In this exercise, the shear modulus of 16 crystals that contain cadmium is calculated one at a time with MACE-MPA-0 in MACE 0.3.16 until one comes within 2.0 GPa of 65.0 GPa.

Before starting, look at the formation energy of the candidates, which earlier calculations provide:

```
candidate    structure  formation energy (eV/atom)
Y4CdAgHg2         R-3m                      -0.435
CdTe         rock salt                      -0.314
MgZn3Cd3O7          Cm                      -1.536
ZnCdHgTe3         P3m1                      -0.375
ZnCdSn2O4           Pm                      -1.293
Be2Cd4Se3S3       P3m1                      -0.589
Mg3ZnCd2O6        C2/m                      -1.986
Cd2PbS3          P-3m1                      -0.510
CdHgSeS           P3m1                      -0.394
Cd4TeSeS2         C2/m                      -0.429
CdPb3Se4          C2/m                      -0.544
CdS           wurtzite                      -0.650
ZnCd3SeS3         Amm2                      -0.671
TiCd2SnO6           R3                      -1.979
MgAlGa3CdO8        R3m                      -2.226
Mg2Zn2CdO5        Imm2                      -1.942
```

Earlier results for crystals that contain cadmium show that those with a higher formation energy mostly have a lower shear modulus, and this guides the choice.

The first candidate is Be2Cd4Se3S3, with a shear modulus of 17.3 GPa. Too low. A lower formation energy is needed, so MgAlGa3CdO8 (-2.226 eV/atom) is next, giving 65.7 GPa. That is within the tolerance, so this crystal is the answer, found after two runs.